We search 11 crystals that contain silicon for a minimum direct gap of 3.32 eV within 0.10 eV, running PBEsol in Quantum ESPRESSO 7.5 for one candidate after another. Previous calculations provide the formation energy of every candidate, as listed below.

| candidate | structure | formation energy (eV/atom) |
|---|---|---|
| HfSi5N8 | I-4 | −1.155 |
| SiSnC2 | P6_3mc | 0.405 |
| Si2GeSnO8 | Cmmm | −2.185 |
| ZnCu2SiTe4 | I-42m | −0.114 |
| Si5Ge | Imm2 | 0.006 |
| Si3SnO8 | Cmmm | −2.435 |
| MgAg2SiTe4 | I-4 | −0.222 |
| Mg2SiSnN4 | I-4 | −0.847 |
| SiO2 | Fddd | −2.865 |
| SiGe2PbO8 | Cmmm | −1.676 |
| Si2GeSnO8 | P3m1 | −2.010 |

The choice of candidate follows a trend seen in earlier results for crystals that contain silicon: a higher formation energy mostly comes with a smaller minimum direct gap.

The search begins with ZnCu2SiTe4, whose minimum direct gap is 0.23 eV. The result is below the target. We move to a lower formation energy and try Si3SnO8 (−2.435 eV/atom), which gives 3.37 eV. With this result, the sought crystal is found and the search is complete.